Which strain along [001] under uniaxial stress brings the volume per atom of NbAsO4 (Pna2_1) to 13.20 Å³, within 0.01 Å³? Calculations with PBEsol, carried out in Quantum ESPRESSO 7.5, settle this. Calculations can be run only at the settings 0, +0.8, +1.6 and +2.4 %.

A first calculation at 0 % gives 13.12 Å³. The value so far is too low. It is known that stretching a crystal usually gives it more volume. The next setting is therefore +0.8 %, on the side this points to. It gives 13.20 Å³. This lies within the tolerance. The search ends here.